**Finding the biaxial strain in the (001) plane at which YFeCu (Imma) reaches a target volume per atom**

The task is to find the biaxial strain in the (001) plane at which YFeCu (Imma) has a volume per atom of 16.68 Å³, to within 0.03 Å³. Each run uses PBE in VASP 6.6.1. Runs can only be done at -2, -1, 0, +1 and +2 %. Nothing in between is available.

The first run, at 0 %, gives 16.47 Å³.

We know that stretching a crystal usually gives it more volume. With the value so far too low, the next setting to try is +1 %. It gives 16.63 Å³.

The last step went the right way but not far enough, so the next run is at +2 %. It gives 16.77 Å³.

No available setting meets the tolerance. The neighbours +1 % and +2 % bracket 16.68 Å³, and of these +1 % comes closest at 16.63 Å³. Linear interpolation puts the target near +1.4 %.